## Selecting from crystals of three elements a crystal with a chosen formation energy

Which of 9 crystals of three elements reaches a formation energy of -0.515 eV/atom, within 0.080 eV/atom, is settled by calculation. With SevenNet-0 in SevenNet, the candidates are treated one at a time.

We begin from the mean nearest-neighbour distance of the candidates, available from earlier calculations and listed below.

| candidate | structure | mean nearest-neighbour distance (Å) |
|---|---|---|
| Li2InCd | Heusler | 2.90 |
| TiNbSi4 | Amm2 | 2.53 |
| Ca3PH3 | Pm-3m | 2.71 |
| HfPtS4 | P-4m2 | 2.45 |
| Li3Al2Bi2 | C2/m | 2.79 |
| Zn3CdO4 | P3m1 | 2.02 |
| LaCuO2 | R-3m | 1.97 |
| BaGeO3 | P2_12_12_1 | 1.95 |
| ZrSiO4 | Pmma | 1.74 |

For crystals of three elements, previous results indicate that the mean nearest-neighbour distance and the formation energy tend to rise together, those with a larger mean nearest-neighbour distance mostly having a higher formation energy. We use this to pick candidates.

We begin with LaCuO2 and obtain -2.372 eV/atom. To bring the value up, we move to a larger mean nearest-neighbour distance and take Ca3PH3, at 2.71 Å. The calculation gives -0.561 eV/atom. This crystal is therefore the one we were looking for.